Setting the volume per atom of AuBi3 (P4/mmm) through the pressure

Target: a volume per atom of 29.66 Å³ for AuBi3 (P4/mmm), within 0.09 Å³. The setting varied is pressure, and each run is carried out with PBEsol in GPAW. No intermediate settings are available, as runs are limited to 0, 1, 2, 3 and 4 GPa.

The search begins with a run at 0 GPa. The result is 30.14 Å³.

At this point the result is too high. It is known that pressure lowers the volume per atom, so the search moves to 1 GPa, obtaining 29.62 Å³. This lies within the tolerance, so the search ends.